This study searches 10 crystals of space group Pmmn for a formation energy of -1.56 eV/atom within 0.10 eV/atom. Each candidate is evaluated in turn with PBEsol as implemented in the unnamed code.

The mean nearest-neighbour distance of each candidate, known from earlier calculations, is listed below.

| candidate | mean nearest-neighbour distance (Å) |
|---|---|
| AgPt | 2.744 |
| Hf2CN | 2.259 |
| ScAlN2 | 2.074 |
| Nb2O5 | 1.860 |
| VCu3 | 2.494 |
| AlCu | 2.491 |
| ZrNbC2 | 2.247 |
| ZrHfO4 | 2.067 |
| Sr2CdWO6 | 2.066 |
| Ta2O5 | 1.914 |

Earlier results for crystals of space group Pmmn indicate that those with a larger mean nearest-neighbour distance mostly also have a higher formation energy, and this trend guides the choice of candidates. The first candidate, Ta2O5, gives a formation energy of -2.88 eV/atom. With the value too low, a larger mean nearest-neighbour distance is sought, and ZrNbC2 (2.247 Å) is selected. It returns -0.79 eV/atom. A linear estimate based on the two latest results gives a mean nearest-neighbour distance of about 2.124 Å. The closest remaining crystal, ScAlN2 (2.074 Å), yields -1.63 eV/atom. This crystal thus satisfies the target, and the search ends after three runs in total.